### Adjusting biaxial strain in its plane to reach a chosen band gap in ZrS2 (single layer)

The band gap of ZrS2 (single layer) should come to 2.21 eV (tolerance 0.03 eV). The biaxial strain in its plane is varied, and each setting is calculated with HSE06@PBE in GPAW. Geometries come from an earlier relaxation with PBE. Calculations are limited to -2, -1, 0, +1 and +2 %.

Run 1, at +1 %, yields 2.33 eV.
Since the value is too high and the trend is unknown, a test run follows at -1 %: 2.07 eV.
On a linear estimate the target lies at about +0.1 %. The closest setting that can be run is 0 %: 2.21 eV.
Close enough to 2.21 eV. Stopped after three runs.

For reference, here is the full list of runs so far, oldest first.

| strain (%) | band gap (eV) |
|---|---|
| 1 | 2.33 |
| -1 | 2.07 |
| 0 | 2.21 |